Mean nearest-neighbour distance among crystals that contain hafnium

The question considered here is which of 11 crystals that contain hafnium has a mean nearest-neighbour distance of 2.2089 Å, within 0.0200 Å. The mean nearest-neighbour distance is calculated for one candidate at a time with PET-OMat-S in UPET 0.3.1. The candidates, together with their known mean atomic mass, are as follows:

| candidate | structure | mean atomic mass (u) |
|---|---|---|
| Hf2WC3 | I4/mmm | 96 |
| HfSeS | Cm | 97 |
| Zr2HfTaFe8 | P3m1 | 82 |
| HfTiVN3 | P-3m1 | 53 |
| ZrHf3N2 | Amm2 | 109 |
| HfNbC2 | P-6m2 | 74 |
| Hf2SnO6 | C2 | 64 |
| Hf2Nb3CN4 | Cm | 70 |
| Hf3Nb2C2N3 | Imm2 | 79 |
| HfPtSe2S2 | Imm2 | 99 |
| Zr3HfMn8 | P3m1 | 74 |

Within crystals that contain hafnium, earlier calculations show that a larger mean nearest-neighbour distance mostly accompanies a higher mean atomic mass. Candidates are chosen with this in mind. The search begins with HfSeS. Its mean nearest-neighbour distance is calculated to be 2.5979 Å. This is too high, so a crystal with a lower mean atomic mass is taken next: Hf2SnO6, whose mean atomic mass is 64 u. It gives 1.9464 Å. Drawing a straight line through the last two points, one expects the target at a mean atomic mass of roughly 77 u. Hf3Nb2C2N3, with 79 u, lies nearest to this and yields 2.2558 Å. As the result exceeds the target, the next candidate should have a lower mean atomic mass. HfNbC2, with 74 u, gives 2.3104 Å. This runs counter to the guiding tendency: HfNbC2 is further from the target than before. The mean atomic mass accounts for the result only in part, and the search continues. As the result exceeds the target, the next candidate should have a lower mean atomic mass. Hf2Nb3CN4, with 70 u, gives 2.1990 Å. Since this result is within the tolerance, the crystal in question is the one looked for.